## Isotropic strain and the energy above the undeformed crystal of SiC (P6_3mc)

This search looked for the isotropic strain that brought the energy above the undeformed crystal of SiC (P6_3mc) to 63 meV/atom, within 3 meV/atom, using PBEsol calculations in the unnamed code. The settings open to the runs were limited to -3, -2.25, -1.5 and -0.75 %.

The first run, at -0.75 %, gave 4 meV/atom.
The last value was too low. The next setting, -2.25 %, was taken from the side indicated by the fact that the energy rises as the crystal is deformed further, and the run gave 35 meV/atom.
This moved toward the target without reaching it, so the search continued in the same direction to -3 %, which gave 63 meV/atom.
Since this lay within the tolerance, the search was complete.